This search targets a volume per atom of 17.749 Å³, within 0.040 Å³, for Hf2Al3Au (R-3m). The variable is the biaxial strain in the (11-20) plane, and MACE-MPA-0 calculations in MACE supply each value. Runs are available at -1.2, 0, +1.2 and +2.4 % and at no other settings.

The search starts at -1.2 %, where the result is 17.248 Å³.

The value so far is too low. Since stretching a crystal usually gives it more volume, the search moves to 0 %, which gives 17.503 Å³.

The two most recent runs define a straight line that meets the target at about +1.2 %. The run at +1.2 %, the nearest available setting, gives 17.769 Å³.

With this result inside the tolerance, the search concludes.